## Finding the biaxial strain in the (0001) plane at which CsAg3O2 (P-3m1) reaches a given mean nearest-neighbour distance

Consider CsAg3O2 (P-3m1). Calculations with PET-OMat-S in UPET 0.3.1 are used to find the biaxial strain in the (0001) plane at which its mean nearest-neighbour distance equals 2.3524 Å, to within 0.0006 Å. The setting cannot be varied freely here, because results can be obtained at -1.6, -0.8, 0, +0.8 and +1.6 % and at no other values.

We begin at 0 % and obtain 2.3545 Å.

At this stage the value is too high. It is known that stretching a crystal usually moves its atoms apart, and so the setting -0.8 % should bring the value closer to the target. The run gives 2.3513 Å.

Both neighbouring settings, -0.8 % and 0 %, miss the target of 2.3524 Å, one from each side, and neither comes within the tolerance. We therefore take the closer, -0.8 %, with 2.3513 Å. A linear estimate between the two results suggests that the target would be met at about -0.53 %, a setting not among those available.